Finding a crystal of the desired elastic constant C33 among crystals of space group P3m1

The question was which of 13 crystals of space group P3m1 had an elastic constant C33 of 320 GPa, within 10 GPa. The elastic constant C33 was calculated with PBEsol in the unnamed plane-wave code, one candidate at a time.

The table below lists the mean nearest-neighbour distance of the candidates, taken from earlier calculations.

| candidate | mean nearest-neighbour distance (Å) |
|---|---|
| Mg2Zn2TeS3 | 2.42 |
| TiMoN | 2.06 |
| Zn8Se3S5 | 2.34 |
| Al2CuAg | 2.62 |
| GaIn3N4 | 2.07 |
| Zn3TeS2 | 2.36 |
| AlCuIr | 2.54 |
| HfMo2SiC4 | 2.00 |
| TiCuAg | 2.68 |
| ZrCdN2 | 2.18 |
| Ge11Sn | 2.48 |
| NbGaN2 | 1.98 |
| Ta2VWC2 | 2.11 |

The selection was guided by earlier results for crystals of space group P3m1, in which the elastic constant C33 was mostly lower where the mean nearest-neighbour distance was larger.

1. A first calculation, for Ta2VWC2, gave an elastic constant C33 of 496 GPa.
2. The value lay above the target. The next candidate therefore had a larger mean nearest-neighbour distance: Mg2Zn2TeS3, with 2.42 Å, which gave 106 GPa.
3. A straight line through the last two results put the target at a mean nearest-neighbour distance of about 2.25 Å. Of the candidates left, ZrCdN2 came nearest, at 2.18 Å, and it gave 324 GPa.

This crystal matched the target, and the search was complete after three runs.